Using PBE in the unnamed code, we calculated the volume per atom for one candidate at a time in order to find which of 14 crystals of space group F-43m reaches 16.8 Å³ within 1.0 Å³.

The mean atomic mass, which is already known for every candidate, is listed below.

| candidate | mean atomic mass (u) |
|---|---|
| Ba8H | 122.2 |
| SiAs3 | 63.2 |
| KZnWO4 | 50.3 |
| CsAg2 | 116.2 |
| HfS4 | 61.3 |
| NaSrYWO6 | 47.9 |
| AuW7 | 185.5 |
| SnH7 | 15.7 |
| ZnH2 | 22.5 |
| TaSiH4 | 35.5 |
| Ge5As | 73.0 |
| B2Bi3 | 129.7 |
| LiIrP4 | 53.8 |
| SbS5 | 47.0 |

Among crystals of space group F-43m, earlier results show that a higher mean atomic mass generally goes with a larger volume per atom. This trend guided the choice of candidates.

The initial candidate was Ba8H, whose volume per atom came out at 57.7 Å³.

Since the value was too high, SnH7 was calculated next, its mean atomic mass of 15.7 u being lower. The result was 8.2 Å³.

A straight line through the last two results places the target at a mean atomic mass of about 34.2 u. Of the remaining candidates, TaSiH4 (35.5 u) comes closest, and it gave 9.1 Å³.

Since the value was too low, HfS4 was calculated next, its mean atomic mass of 61.3 u being higher. The result was 19.7 Å³.

Fitting a straight line to the last two results suggests a mean atomic mass of roughly 54.2 u. LiIrP4, at 53.8 u, is the closest of the candidates left and gave 14.5 Å³.

The search was therefore concluded without a match. The results, taken together with the guiding rule, place the mean atomic mass of the sought crystal between 53.8 u and 61.3 u, whereas no remaining candidate lies in that interval. Of the crystals examined, LiIrP4 came nearest, with 14.5 Å³.